Search among films that contain gallium for a prescribed ionisation energy

The ionisation energy of 14 films that contain gallium is computed candidate by candidate at the PBE level in GPAW 26.7.0 until a value of 4.634 eV within 0.060 eV is obtained. Structural relaxation was performed separately, using PBEsol, before the properties were computed. Below, the candidates are given with the band gap known from earlier calculations.

```
candidate,crystal structure,film,band gap (eV)
Al2GaP3(11-20),P3m1,5.8 Å,0.44
Ga4InN5(10-10),–,"14 Å, In at the surface",0.60
AlGaInAs3(110),C222_1,16.5 Å,0.40
GaCuSeS(010),Cc,7.7 Å,1.32
GaInAsP(010),Cm,10.2 Å,0.96
Ga2BN3(10-10),–,"8 Å, B at the surface",2.14
AlGa5P6(010),Cm,11.5 Å,1.11
Ga2AsN(11-20),R3m,7.2 Å,0.56
Ga2SbAs(11-20),R3m,10.4 Å,0.51
GaPO4(100),I-4,4.9 Å,3.08
Ga3As2P(10-10),P6_3mc,6.8 Å,1.14
AlGaAsN(11-20),P3m1,5.3 Å,0.54
AlGaInP3(11-20),P3m1,7.9 Å,1.38
Ga3SbAs2(10-10),–,"10 Å, Sb at the surface",0.28
```

The choice of candidates is guided by earlier results for films that contain gallium, in which those with a larger band gap mostly show a higher ionisation energy.

Calculation of the first candidate, GaInAsP(010), gives 4.991 eV.

Since this result is too high, a crystal with a smaller band gap is selected next: Ga4InN5(10-10), with 0.60 eV, which gives 4.762 eV.

The target is estimated at a band gap of about 0.40 eV by a straight line through the last two points, and AlGaInAs3(110), with 0.40 eV, is the closest remaining choice. It gives 4.601 eV.

The target of 4.634 eV is thus met by this crystal, and no further candidates were examined.